### Matching a target maximum zone-centre phonon frequency without LO shift among crystals that contain gallium

Among 9 crystals that contain gallium, which one reaches a maximum zone-centre phonon frequency without LO shift of 590.3 cm⁻¹, within 10.0 cm⁻¹? Calculations with PBEsol in VASP go through them one at a time. From previous calculations, the bulk modulus of every candidate is known. The table lists them.

| candidate | bulk modulus (GPa) |
|---|---|
| Y2GaN3 (I4/mmm) | 163.73 |
| GaAlAs2 (I-42d) | 70.89 |
| Ga4Sb3As (P-43m) | 55.09 |
| Ga2PN (P3m1) | 111.41 |
| LiGaAg2 (Heusler) | 83.71 |
| Al2Ga3SbAs4 (R3m) | 64.87 |
| Al3GaO6 (R-3) | 187.49 |
| LiGa2Pt (Heusler) | 118.88 |
| AlGa2N3 (P3m1) | 192.94 |

In earlier results for crystals that contain gallium, a higher maximum zone-centre phonon frequency without LO shift mostly came with a higher bulk modulus, so the bulk modulus serves as a guide.

1. The first candidate is LiGa2Pt, with a maximum zone-centre phonon frequency without LO shift of 350.3 cm⁻¹.
2. Too low, so the next pick has a higher bulk modulus. That is AlGa2N3, at 192.94 GPa, and it comes out at 745.9 cm⁻¹.
3. Joining the last two results with a straight line suggests a bulk modulus near 163.81 GPa. Among those left, Y2GaN3 is nearest with 163.73 GPa. It comes out at 708.8 cm⁻¹.

Result: no crystal found. The expected bulk modulus is somewhere between 118.88 GPa and 163.73 GPa, going by the data so far and the rule used to pick candidates. No untried candidate lies in that interval. For reference, the closest value came from Y2GaN3: 708.8 cm⁻¹.